## Picking one of the crystals that contain molybdenum by its Debye temperature

Here we search 13 crystals that contain molybdenum for a Debye temperature of 543 K. The tolerance is 10 K. We calculate one candidate after the other with PET-MAD-S 1.6 in UPET.

Each candidate comes with a known mean atomic mass, listed here:

| candidate | mean atomic mass (u) |
|---|---|
| ZrTi2MoN4 (R3m) | 42.37 |
| Pd3Mo (I4/mmm) | 103.80 |
| Zr3Mo3C2N4 (P-3m1) | 53.46 |
| TaNbMo2 (P2/m) | 116.44 |
| Cu6MoSnS8 (Pm) | 53.28 |
| HfMoC2 (P4/mmm) | 74.62 |
| TaPtMo2 (P4_2/mmc) | 141.98 |
| TaMo2CN2 (P-6m2) | 68.81 |
| HfMo2N3 (C2/m) | 68.74 |
| HfMo2N3 (Cm) | 68.74 |
| TaMoN2 (Pmm2) | 76.23 |
| TiNbMo2 (Heusler) | 83.17 |
| Al7Mo (Pm-3) | 35.60 |

Earlier results give us a rule of thumb for crystals that contain molybdenum. When the mean atomic mass is higher, the Debye temperature is mostly lower. This guides which candidate we try. The first candidate is TaPtMo2. Its Debye temperature comes out as 304 K. This is too low, so we go to a crystal with a lower mean atomic mass. That is TiNbMo2, with 83.17 u. Its result is 286 K. For TiNbMo2, the value went the wrong way. The rule of thumb did not hold here. The mean atomic mass is only part of the story, so we continue. We are below the target. So we look for a lower mean atomic mass. Al7Mo, at 35.60 u, gives 542 K. So the search ends here, after three runs. This is the crystal we wanted.